At what shear strain between [0001] and [1-100] does the mean nearest-neighbour distance of TaMoCN (P3m1) reach 2.1293 Å, within 0.0030 Å? Calculations with SevenNet-l3i5 in SevenNet 0.13.0 answer this question. Runs are possible at 0, +1.2, +2.4 and +3.6 % and at no other setting.

A first calculation at 0 % gives 2.1930 Å.

The opening run sat at one end of the range of settings. Its value is too high. This leaves only the settings on one side. The search continues with +1.2 %, which yields 2.1630 Å.

A linear estimate from the last two runs puts the target near +2.5 %. We run at +2.4 %, the closest available setting, and obtain 2.1417 Å.

By a linear estimate, the target lies at about +3.1 %. The closest setting we can use is +3.6 %, which gives 2.1281 Å.

At +3.6 %, the value of 2.1281 Å lies within the tolerance. The search ends after four runs.